### Finding the right share of Nb replaced by W for the lattice parameter a of NbVC (P3m1)

Which share of Nb replaced by W puts the lattice parameter a of NbVC (P3m1) at 3.03 Å, allowing 0.01 Å either way? Runs with PET-OMat-S in UPET provide the answer. The calculations could be run only at 0, 33.3, 66.7 and 100 %.

A first run at 33.3 % returns 3.01 Å. That is too low. A single run does not show which way to go, so a second run follows at 66.7 %. It gives 3.00 Å. That step moved away from the target. The next run goes to the other side, at 0 %. The result is 3.03 Å. The value falls within the tolerance. With three runs, the search is complete.